The density of Si6Ge5C (P3m1) was to be brought to 3.73 g/cm³, within 0.01 g/cm³, by choosing the biaxial strain in the (0001) plane. Each run used PET-OMat-S in UPET. Runs were possible only at -0.8, 0, +0.8 and +1.6 %.

At 0 %, the first run gave 3.78 g/cm³. It is known that stretching a crystal usually lowers its density. Because the current value was too high, +0.8 % was chosen next. It gave 3.73 g/cm³. This was close enough to 3.73 g/cm³ to end the search. In total it took two runs.